The question is which of 11 crystals that contain aluminium comes within 0.06 mₑ of an effective electron mass of 0.40 mₑ. Calculations with PBE in SIESTA check one candidate at a time. The crystal structures come from an earlier relaxation with PBEsol. Earlier calculations supply the minimum direct gaps listed here for all candidates.

```
candidate          minimum direct gap (eV)
Sc2Al2InN5 (R-3m)                    1.726
ScAlO3 (R3c)                         4.870
Y2ScAlO6 (I4/m)                      3.410
BaHfAl2O6 (I-42m)                    3.473
Y2AlGaAs4 (Cm)                       0.707
YAlO3 (R3)                           4.140
ScAl4BN6 (P3m1)                      2.440
AlGa3O6 (Cm)                         2.807
Ba2TaAlO6 (Fm-3m)                    3.587
Sc2AlInO6 (Cm)                       3.036
LaYAl2O6 (P4/mmm)                    3.550
```

The choice follows a trend seen in earlier results for crystals that contain aluminium. Those with a larger minimum direct gap mostly have a larger effective electron mass. We start with ScAlO3. Its effective electron mass comes out as 3.28 mₑ. The result exceeds the target. We move to a smaller minimum direct gap and pick Sc2Al2InN5 (1.726 eV), which gives 0.41 mₑ. This crystal meets the target of 0.40 mₑ. The search ends after two runs.